Task: find the biaxial strain in the (001) plane at which the density of MgTi2O5 (Cmcm) reaches 3.424 g/cm³, within 0.007 g/cm³. Calculations with rigid-ion Morse in LAMMPS 22 Jul 2025 answer this. The answer must come from runs at 0, +1, +2 and +3 %, since these are the only settings that can be computed.

The first run, at 0 %, gives 3.563 g/cm³. The current value is too high, and stretching a crystal usually lowers its density. The search therefore moves to +1 %. The result there is 3.519 g/cm³. A straight-line estimate gives about +3.2 %. The nearest setting, +3 %, yields 3.428 g/cm³. The result lies within the tolerance, and no further runs are needed.